### How the biaxial strain in the (001) plane changes the minimum direct gap of InP (zinc blende)

Here is our question. At which biaxial strain in the (001) plane does the minimum direct gap of InP (zinc blende) reach 0.626 eV, within 0.010 eV? We answer it with RPBE calculations in Quantum ESPRESSO. All structures had been relaxed in advance. That relaxation used PBEsol, a different method. Only the following settings can be chosen for a run: -1.2, 0, +1.2 and +2.4 %.

Let us start with -1.2 %. The result is 0.781 eV.

The first run sat at one end of the range of settings, and its result came out too high. That leaves settings on one side only. The next run, at +1.2 %, gives 0.632 eV. +1.2 % is the answer. It gives 0.632 eV, which meets the target of 0.626 eV. This took two runs.